## The mean nearest-neighbour distance of FeCo3Ni3Pd (P-4m2) as a function of strain along [001] under uniaxial stress

For FeCo3Ni3Pd (P-4m2), we search for the strain along [001] under uniaxial stress that gives a mean nearest-neighbour distance of 2.4576 Å within 0.0010 Å. The runs use PBEsol in VASP 6.6.1. Calculations are available only at -2.4, -1.2, 0, +1.2 and +2.4 %.

Run one uses +2.4 % and gives 2.4724 Å.

So far the value is too high. The next setting is 0 %, chosen because stretching a crystal usually moves its atoms apart. It gives 2.4621 Å.

A straight line through the last two runs reaches the target at about -1.0 %. The nearest available setting is -1.2 %. It gives 2.4582 Å.

It matches the target of 2.4576 Å within the tolerance. No further runs are needed.